At which pressure does the volume per atom of Fe7Ru (P-6m2) reach 10.393 Å³, within 0.030 Å³? PET-OMat-S calculations in UPET answer this. The available settings are 0, 4, 8 and 16 GPa, and no others.

We start at 0 GPa and obtain 10.792 Å³. The value so far is too high. Since pressure lowers the volume per atom, the next setting is 4 GPa, which gives 10.547 Å³.

A straight line through the last two results points to roughly 6.5 GPa. We take 8 GPa, the nearest setting available, and get 10.402 Å³. That meets the target 10.393 Å³ within the tolerance. Search complete after three runs.